### Which of the crystals of space group R-3m that contain oxygen has the band gap we need

Which of these 10 crystals of space group R-3m that contain oxygen has a band gap of 1.2 eV, to within 0.1 eV? We work through them one at a time with TPSS in VASP. From earlier calculations we already know the mean nearest-neighbour distance of every candidate. Here they are:

| candidate | mean nearest-neighbour distance (Å) |
|---|---|
| Y4Ti3SnO14 | 2.04 |
| InCuO2 | 1.94 |
| Y4Hf3SnO14 | 2.12 |
| KLaO2 | 2.57 |
| NaCu3O2 | 1.91 |
| InAgO2 | 2.12 |
| KYO2 | 2.44 |
| Zr3Hf2O10 | 2.19 |
| AgAu3O2 | 2.09 |
| CuScO2 | 1.92 |

To pick candidates we lean on earlier results for crystals of space group R-3m that contain oxygen: those with a larger mean nearest-neighbour distance mostly have a larger band gap. Our first calculation is for CuScO2: 2.3 eV. The result is above the target. We move to a smaller mean nearest-neighbour distance and pick NaCu3O2 (1.91 Å), which gives 1.3 eV. The result lies within the tolerance, so this crystal is the one we wanted.